A chosen substitution energy sought among tin-doped crystals

Sought among 10 tin-doped crystals: a substitution energy of 6.2 eV, within 0.3 eV. Candidates are calculated one at a time with HSE06 in the unnamed plane-wave code. From previous calculations, the candidates have the following distances to the site's neighbours:

| candidate | crystal structure | defect | mean distance to neighbours (Å) |
|---|---|---|---|
| CdS | wurtzite | Sn-doped, cell of 48 atoms | 2.759 |
| SiC | R3m | Sn-doped, cell of 40 atoms | 2.067 |
| La2GaIn | P4/mmm | Sn-doped, cell of 32 atoms | 3.344 |
| GaCd2AgTe4 | I-42m | Sn-doped, cell of 32 atoms | 2.906 |
| La2MgZn3Al4 | P-4m2 | Sn-doped, cell of 30 atoms | 2.738 |
| CuPd | CsCl type | Sn-doped, cell of 32 atoms | 2.635 |
| ZrO2 | P2_1/c | Sn-doped, cell of 24 atoms | 2.158 |
| Nb2WSi3C6 | P3m1 | Sn-doped, cell of 48 atoms | 2.327 |
| NbAlRu2 | Heusler | Sn-doped, cell of 32 atoms | 2.703 |
| ZnS | zinc blende | Sn-doped, cell of 32 atoms | 2.722 |

For tin-doped crystals, earlier results link a larger distance to the site's neighbours mostly to a lower substitution energy. The choice of candidates follows this. Candidate 1 is Sn-doped NbAlRu2, with a substitution energy of 1.9 eV. Since the result falls short, the next pick has a smaller distance to the site's neighbours: Sn-doped ZrO2 at 2.158 Å, yielding 6.3 eV. This crystal is the one looked for, and the search ends here.